This example asks at which biaxial strain in the (0001) plane the volume per atom of Si3Ge5C2 (R3m) equals 17.495 Å³, to within 0.070 Å³. We answer it by calculations in MACE with MACE-MPA-0. Calculations are available only at the following settings: -3, -1.5, 0, +1.5 and +3 %.

At -1.5 %, the first calculation gives 17.349 Å³. The value so far is too low. Since stretching a crystal usually gives it more volume, the next setting should lie on the side this indicates, so we try +1.5 %. It gives 18.057 Å³. One of the runs at -1.5 % and +1.5 % is above the target and the other below, so 0 %, between them, comes next. It gives 17.696 Å³. Since -1.5 % and 0 % are adjacent settings and their results bracket 17.495 Å³ without either being close enough, no setting satisfies the target. The best we can do is -1.5 %, which gives 17.349 Å³. A straight line through the two results crosses the target near -0.9 %.